Target: a volume per atom of 10.082 Å³ ± 0.020 Å³ for WMo4C5 (Amm2). The setting varied is biaxial strain in the (001) plane, and each run is a PBEsol calculation in the unnamed plane-wave code. The available settings are limited to -1.6, -0.8, 0, +0.8 and +1.6 %.

Starting at 0 %, the value obtained is 10.184 Å³. The value so far is too high. Since stretching a crystal usually gives it more volume, the next run used -0.8 %, which gave 10.072 Å³.

That lies close enough to 10.082 Å³, and the search stops after two runs. Between the runs, an interpolated estimate for exactly 10.082 Å³ is -0.729 %.